**Lattice parameter a of BaCaTi2O6 (P4/mmm) as a function of pressure**

The pressure is sought at which the lattice parameter a of BaCaTi2O6 (P4/mmm) comes to 3.8733 Å, to within 0.0040 Å. Runs use PBE with VASP. The answer is limited to the computed settings, which are 0, 4, 8 and 12 GPa.

First run: 0 GPa, giving 3.9563 Å.

So far the value is too high. It is known that pressure usually shortens the lattice parameters. Accordingly 8 GPa is tried next and yields 3.9001 Å.

A straight line through the last two runs reaches the target at about 11.8 GPa. The nearest available setting, 12 GPa, gives 3.8756 Å.

With this run the target of 3.8733 Å is reached within the tolerance, after three runs in all.